# Finding the share of K replaced by Na that gives K3TaNb2O9 (Amm2) a chosen density

Using MACE-MPA-0+D3(BJ) in MACE, we look for the share of K replaced by Na that brings the density of K3TaNb2O9 (Amm2) to 5.28 g/cm³, within 0.01 g/cm³. Any answer must be taken from the settings that can actually be run, which are 0, 33.3, 66.7 and 100 %.

A first calculation at 33.3 % yields 5.20 g/cm³.

That is too low, and a single run does not show which way to go, so a second run is made at 0 %. It gives 5.28 g/cm³.

That meets the target: at 0 %, the value is 5.28 g/cm³, close enough to 5.28 g/cm³, after two runs in all.